This search aims to find which of 10 crystals that contain silicon reaches a band gap of 0.530 eV, to within 0.100 eV. The calculations use LDA in VASP, one crystal after another. These calculations started from structures already relaxed with PBE.

For every candidate, the mean atomic mass is known in advance and given in the following table.

\begin{tabular}{lr}
\hline
candidate & mean atomic mass (u) \\
\hline
HfSi5N8 (Pm) & 30.78 \\
Si2GeO6 (C2) & 24.98 \\
Y5Si3C (P6\_3/mcm) & 60.09 \\
Si2CSO (Cc) & 23.25 \\
WSi2 (I4/mmm) & 80.00 \\
VSiC2 (P3m1) & 25.76 \\
CaLi2Si2O6 (R-3) & 18.74 \\
VCoSi (half-Heusler) & 45.99 \\
SrCaSi (Pnma) & 51.93 \\
CoRuSiGe (P2\_1) & 65.18 \\
\hline
\end{tabular}

Earlier results for crystals that contain silicon offer a useful guide: among them, a higher mean atomic mass mostly goes with a smaller band gap. That pattern shapes the choice of which candidate to try.

For SrCaSi, the first crystal tried, the result is 0.241 eV.

Being too low, the result points towards a lower mean atomic mass, so VCoSi is tried next. Its mean atomic mass is 45.99 u, and it yields 0.492 eV.

That is within the tolerance, so this crystal is the one the search was looking for, found after two runs.